For Y2Sc2InN5 (I4mm), the biaxial strain in the (001) plane giving a strain normal to the plane of 2.702 % within 0.200 % is located by calculations with MACE-MPA-0 in MACE. Calculations are available only at the following settings: -2, -1, +1 and +2 %.

A first calculation at +2 % gives -1.327 %. It is known that a crystal that is stretched in a plane usually gets thinner across it. As the value was too low, the search moved to +1 %, and the result was -0.726 %. The last step went in the right direction but not far enough. The next run, further on at -1 %, gives 1.021 %. From a straight line through the two latest runs, the target lies at about -2.9 %. The nearest setting available is -2 %. It gives 2.628 %. This is within the tolerance, and the search was stopped after four runs.